**Screening crystals that contain silicon by formation energy**

Among 11 crystals that contain silicon, we look for one with a formation energy of −3.148 eV/atom, within 0.100 eV/atom. We calculate candidates one by one with MACE-MPA-0 in MACE 0.3.16. The table lists the volume per atom of every candidate, taken from earlier calculations.

| candidate | volume per atom (Å³) |
|---|---|
| CaMnSi (P4/nmm) | 20.0 |
| RbAlSiO4 (P6_3) | 15.7 |
| Ca12SiSn3O4 (Im-3m) | 22.8 |
| Si4Ge3Sn4C5 (Pm) | 17.3 |
| CaAl2Si2O8 (P-3c1) | 13.3 |
| Ti3TaZn2Si2 (Fmm2) | 15.0 |
| SiO2 (P6_222) | 14.0 |
| Ba3SiO5 (I4/mcm) | 17.5 |
| Si5Pb3 (R3m) | 27.9 |
| SiGe5Sn4 (Imm2) | 27.4 |
| Mg3SiSe (P3m1) | 22.6 |

Earlier results for crystals that contain silicon show that those with a larger volume per atom mostly have a higher formation energy. We use this to guide the choice.

The first candidate is RbAlSiO4. It gives −2.941 eV/atom.

Since the value lies above the target, we move to a smaller volume per atom and take Ti3TaZn2Si2, at 15.0 Å³. It yields −0.366 eV/atom.

Contrary to the rule of thumb, Ti3TaZn2Si2 takes us further from the target. Clearly, the volume per atom is not all that counts. We need a lower value, so we choose CaAl2Si2O8, with a smaller volume per atom of 13.3 Å³. Its result is −3.170 eV/atom.

This crystal meets the requirement, and we end the search.